Target: a maximum zone-centre phonon frequency without LO shift of 211 cm⁻¹, within 30 cm⁻¹, among 10 crystals of space group I4_1/amd. Candidates are computed one by one using HSE06 in the unnamed plane-wave code.

Candidates and their mean atomic mass, known beforehand:

```
candidate  mean atomic mass (u)
LaGe2                        95
ZrSiO4                       31
Ti2N                         37
LaSi2                        65
LaGa2                        93
LuVO4                        48
HfSiO4                       45
BaCu2O2                      59
Sn                          119
SrAg2S2                      73
```

Among crystals of space group I4_1/amd, a higher mean atomic mass has mostly gone with a lower maximum zone-centre phonon frequency without LO shift in earlier results. The choice follows this.

We start with SrAg2S2, which gives 339 cm⁻¹. Too high. Next is LaGa2, with the higher mean atomic mass of 93 u, giving 239 cm⁻¹. The target, 211 cm⁻¹, is met within tolerance, so the search ends with this crystal after two runs.